Calculations with r2SCAN, performed in VASP 6.6.1, were used to establish at which pressure the density of ZrHfO4 (Pc) came to 8.149 g/cm³ within a tolerance of 0.040 g/cm³. No settings other than 0, 4, 8, 12 and 16 GPa could be used for the runs.

The search began at 0 GPa, where the result was 7.964 g/cm³.

The current value was too low, and because pressure raises the density, the search turned to the side this implied. At 4 GPa the result was 8.152 g/cm³. This value satisfied the tolerance set for the target, and the search finished after two runs in total.